**Searching crystals that contain hydrogen for a wanted density**

Which of 14 crystals that contain hydrogen has a density of 2.9 g/cm³, within 0.2 g/cm³? I calculated the density for one candidate at a time, using PBE+D3 in SIESTA. For every candidate, the mean atomic mass is known in advance:

```
candidate  structure  mean atomic mass (u)
LiH2N           Pccn                  5.74
LiH2N            I-4                  5.74
SrGaSnH         P3m1                 69.27
LiH2N           Fddd                  5.74
Ba2H3NO6       P-62m                 32.31
RbNaH2O2          Pm                 23.75
AuBiH2F2         R3m                 74.33
MgH2O2         P-3m1                 11.66
Ba2H3Se6N      P-62m                 63.79
KNaH2O2           Pm                 16.02
LiH2N        P-42_1m                  5.74
RbNaHI          P4mm                 59.09
Li4PH         I4_1/a                  9.96
CsNaH2O2          Pm                 31.65
```

Earlier results for crystals that contain hydrogen show that those with a higher mean atomic mass mostly have a higher density. I used this to choose the candidates. LiH2N (Fddd) comes first. The calculation gives 1.3 g/cm³. Since the value is too low, the next choice is RbNaH2O2, whose mean atomic mass is higher at 23.75 u. The result is 2.5 g/cm³. The linear estimate from the last two results is a mean atomic mass of about 29.75 u. The closest remaining candidate is CsNaH2O2, at 31.65 u, giving 2.9 g/cm³. This is the crystal I was looking for, so the search ends here.